So here's the problem: for GaIn3P4 (Amm2), what biaxial strain in the (001) plane gives a mean nearest-neighbour distance of 2.441 Å, to within 0.001 Å? We'll work it out with PBEsol calculations in VASP. Runs exist for -1.5, -0.75, 0, +0.75 and +1.5 %. Those are the only settings we can pick from.

Starting at 0 %, the result is 2.453 Å. The value so far is too high. We know that stretching a crystal usually moves its atoms apart, so the next setting should lie on the side that corrects this. That points to −0.75 %, which gives 2.447 Å. If we draw a straight line through the last two runs, it reaches the target at about −1.50 %. The nearest setting we can use is −1.5 %, and that gives 2.441 Å. This result is within the tolerance, which ends the search.